We search 13 crystals of space group P3m1 for one with an elastic constant C12 of 164.5 GPa, within 5.0 GPa. Each candidate is calculated in turn with PET-OMAD-S in UPET 0.3.1.

For each candidate the volume per atom is already known from earlier calculations:

| candidate | volume per atom (Å³) |
|---|---|
| YGa3In2N6 | 13.8 |
| Ga3Sb2As | 26.6 |
| Ga2In3AsN6 | 13.9 |
| ZnHg3Se4 | 27.1 |
| AlGaIn2As4 | 25.5 |
| Al2GaP3 | 20.3 |
| Ta3VC2N2 | 10.4 |
| GaIn2As2P | 25.5 |
| TaW2MoN4 | 11.9 |
| Si2Ge3C | 17.9 |
| ZrHfWC3 | 11.6 |
| TiTaCN | 10.5 |
| Zn3Cd3TeS5 | 23.3 |

Among crystals of space group P3m1, a larger volume per atom has in earlier results mostly gone with a lower elastic constant C12, and we use this to pick the next candidate. Our first choice is TiTaCN, with a result of 111.3 GPa. Too low, so we pick a smaller volume per atom. For Ta3VC2N2, with 10.4 Å³, we get 161.4 GPa. So this is the crystal that matches the target of 164.5 GPa, and the search ends.